Search for a target volume per atom among crystals of space group R3m

For 16 crystals of space group R3m, the question is which one reaches a volume per atom of 16.5 Å³ within 0.8 Å³. One candidate after another is calculated with PBEsol, using VASP. Each candidate's mean atomic mass, known beforehand, is given in the following table.

```
candidate    mean atomic mass (u)
Zn3Hg2Se4S                  94.53
W2Si3C5                     51.20
Al4Ga3As2N5                 38.36
Si5GeC2                     29.63
AlAgAu5Sn                  154.80
Zn2Hg3Se2S3                 98.67
MgZrNi2Sb2                  79.41
CrAgSeS                     67.72
CoAgAsCl                    69.29
Li2Mn3NiO8                  26.10
CsRb7O4                     66.27
Ga4SbAs3                    78.18
Hg4SnTe4Se                 151.04
Al2Ga2P3N                   37.54
Al2Ga2InSb5                 91.70
Al8As5P3                    42.71
```

Earlier results for crystals of space group R3m show that those with a higher mean atomic mass mostly have a larger volume per atom, and this guides the choice.

The search starts with Ga4SbAs3, whose volume per atom is found to be 24.1 Å³. This is too high, so a crystal with a lower mean atomic mass comes next: Si5GeC2, whose mean atomic mass is 29.63 u. It gives 14.4 Å³. From a straight line through the two latest points, a mean atomic mass of about 40.14 u is expected to meet the target. Next comes Al4Ga3As2N5, whose mean atomic mass of 38.36 u is the closest available, with a result of 13.4 Å³. With Al4Ga3As2N5, the value moves away from the target despite the rule of thumb, so the mean atomic mass cannot be all that counts. The search proceeds. Because the last result is too low, W2Si3C5 is chosen next for its higher mean atomic mass, 51.20 u. It yields 11.2 Å³. The result for W2Si3C5 moved away from the target, against the rule of thumb, so the mean atomic mass is not all that determines the outcome. The search continues. A higher mean atomic mass is needed after this low result, and CoAgAsCl, at 69.29 u, is calculated next, giving 16.9 Å³. With this value inside the tolerance, the search is complete after five runs.